This page records a search for the share of Hf replaced by Zr at which the volume per atom of HfSe3 (P2_1/m) comes to 24.79 Å³, with a tolerance of 0.02 Å³. All runs use rVV10 in the unnamed plane-wave code. Only the settings 0, 25, 50, 75 and 100 % are available for runs.

We start at 75 %, which gives 24.70 Å³. This is below the target. With only one point, the direction is not yet clear, so we try 25 % next, which gives 24.51 Å³.

A straight line through the last two runs reaches the target at about 99 %. The nearest available setting is 100 %, which gives 24.79 Å³. The result lies within the tolerance, which ends the search after three runs.